# Locating the biaxial strain in the (001) plane at which ZrHfO4 (P-4m2) reaches a target maximum zone-centre phonon frequency without LO shift

At which biaxial strain in the (001) plane does the maximum zone-centre phonon frequency without LO shift of ZrHfO4 (P-4m2) reach 653 cm⁻¹, within 2 cm⁻¹? This is answered with PBE calculations in GPAW. The available settings are limited to -1.5, -1, -0.5 and 0 %.

Run 1 at 0 % yields 642 cm⁻¹. The first run used the setting at one end of the range, and its value came out too low. That leaves only the settings on one side, so -1 % is tried next. It gives 663 cm⁻¹.

The last two runs, joined by a straight line, put the target near -0.52 %. The run at -0.5 %, the closest setting available, gives 652 cm⁻¹. This meets the target of 653 cm⁻¹ within tolerance, so no further runs are needed.